# Tuning the density of states near the Fermi level of RhO2 (rutile) by thickness of a film with (100) faces

Target: density of states near the Fermi level of RhO2 (rutile) equal to 1.053 states/eV per atom, within 0.010 states/eV per atom. The thickness of a film with (100) faces needed is found from PBEsol calculations in VASP 6.6.1. Only the settings 4.5, 6.7, 8.9 and 11.2 Å are available for calculation.

At 11.2 Å, 0.837 states/eV per atom is obtained.

The first run was made at an end of the available range and gave a value that was too low, so only settings on one side remain. 6.7 Å was run next and gave 0.927 states/eV per atom.

Right direction, too short a step. A run further on, at 4.5 Å, gives 1.053 states/eV per atom.

This is within the tolerance, and the search ends.

A record of all runs, in chronological order, is given below.

| thickness (Å) | DOS within 0.2 eV of the Fermi level (states/eV per atom) |
|---|---|
| 11.2 | 0.837 |
| 6.7 | 0.927 |
| 4.5 | 1.053 |